For GeTe (R3m), we look for the pressure that gives a lattice parameter a of 4.14 Å (within 0.01 Å). Calculations with r2SCAN in GPAW will tell us. Our choice is limited to 0, 1, 2 and 4 GPa. Any other setting is outside what we can compute.

We begin with a run at 0 GPa. It returns 4.18 Å. So far the value is too high. Since pressure usually shortens the lattice parameters, the search moves to 2 GPa. That run gives 4.14 Å. That meets the tolerance. No further runs are needed.